# Finding the pressure that gives Ag3AsSe3 (R3c) the wanted lattice parameter a

We look for the pressure at which Ag3AsSe3 (R3c) has a lattice parameter a of 11.3720 Å, within 0.0100 Å, and run r2SCAN calculations in VASP to find it. We pick the answer from 0, 1.5, 3, 4.5 and 6 GPa, because those are the only settings we can run.

Our first run uses 4.5 GPa and returns 11.1616 Å. The current value is too low. Physics tells us that pressure usually shortens the lattice parameters. On that basis we pick 3 GPa next and get 11.2212 Å. A straight line through the last two runs reaches the target at about -0.8 GPa. The nearest available setting is 0 GPa, which gives 11.3719 Å. The result falls within the tolerance, and we stop after three runs.

For reference, the next table shows each run from this page in the order in which it was made.

```
pressure (GPa)	a (Å)
4.5	11.1616
3	11.2212
0	11.3719
```